**Selection from crystals of space group Amm2 on the basis of density**

For a set of 15 crystals of space group Amm2, a candidate with a density of 9.933 g/cm³, within 0.500 g/cm³, was sought. The calculations were performed with SIESTA and LDA, one candidate at a time. The table below summarizes the mean atomic mass of the candidates, which was known prior to the search.

| candidate | mean atomic mass (u) |
|---|---|
| Al3CoNiCu | 44 |
| SnPbSbCl | 121 |
| NiCu5Sn2 | 77 |
| IrRu5WMo | 122 |
| Zn2Cd2TeSeS2 | 78 |
| AlGaIn2Sb3As | 96 |
| Ba2ZrTiO6 | 51 |
| Ni2Pt4Ge3 | 124 |
| CaSnO3 | 41 |
| Sc3Ir2RuP3 | 79 |
| Zn4Te3Se | 90 |
| Na5LiS6 | 26 |
| TiPN3 | 24 |
| Nb3Ag2TeS6 | 68 |
| Al4As3P | 45 |

The choice of the next candidate was based on earlier results for crystals of space group Amm2, according to which a higher mean atomic mass is mostly accompanied by a higher density.

The calculation for Al3CoNiCu, chosen as the first candidate, yielded 6.269 g/cm³. The value being below the target, the next candidate was NiCu5Sn2, which has a higher mean atomic mass (77 u). It gave 9.716 g/cm³. This crystal matches the target of 9.933 g/cm³ within the tolerance and was accordingly taken as the result of the search.